To find the share of Co replaced by Pt that gives Ti3Co3Si2Ge (P-62m) a Debye temperature of 329.6 K within 9.0 K, I ran PET-OMat-S calculations in UPET 0.3.1. The available settings for runs are 0, 33.3, 66.7 and 100 %, and no others.

The first run, at 0 %, gives 522.2 K. With the first run at the limit of the range giving a value that was too high, every remaining setting lies on one side of it. Next in line was 66.7 %, which gave 399.7 K. Still short of the target in the right direction. A run at 100 %, further on, gives 332.7 K. This lies within the tolerance of the target, which ends the search.

The table lists every run from the steps above, in order.

| share replaced (%) | elastic Debye temperature (K) |
|---|---|
| 0 | 522.2 |
| 66.7 | 399.7 |
| 100 | 332.7 |